The maximum atomic spin moment of FeNi (P4/mmm) is to reach 2.68 μB, within 0.01 μB, by choice of the pressure. Runs use PBE in CP2K 2026.2. The available settings are limited to 0, 5, 10 and 15 GPa.

The first run, at 5 GPa, gives 2.72 μB.

Too high, with no direction known from one run. A second run at 10 GPa yields 2.68 μB. That is close enough to the target, so the search stops here.